The question was which of 11 crystals that contain zinc would reach a band gap of 2.62 eV, to within 0.10 eV. To answer it, the band gap was calculated for one candidate after another with HSE06, using the unnamed code. The atomic positions and cell shapes came from an earlier relaxation with r2SCAN.

Before the search began, the mean atomic mass of each candidate was known. It is given below.

| candidate | structure | mean atomic mass (u) |
|---|---|---|
| ZnSiSbAs | I2_12_12_1 | 73 |
| MgZn2O3 | P3m1 | 34 |
| Zn2SeS | Cm | 60 |
| ZnSnAs2 | I-42d | 83 |
| Zn3BeTe4 | P-43m | 89 |
| ScZnGaO4 | R3m | 35 |
| ZnSiSb2 | I-42d | 84 |
| Zn2Si2Sb3As | C2 | 78 |
| Zn6Se5S | P31m | 68 |
| ZnSe | wurtzite | 72 |
| ZnS | wurtzite | 49 |

Since earlier results for crystals that contain zinc mostly paired a higher mean atomic mass with a smaller band gap, this was used to decide which candidate to try.

First, Zn2SeS was calculated, giving a band gap of 2.89 eV. To bring the value down, a candidate with a higher mean atomic mass was needed. The choice was Zn6Se5S, at 68 u, and its result was 2.58 eV. This identified the crystal that had been sought, so no more candidates were checked.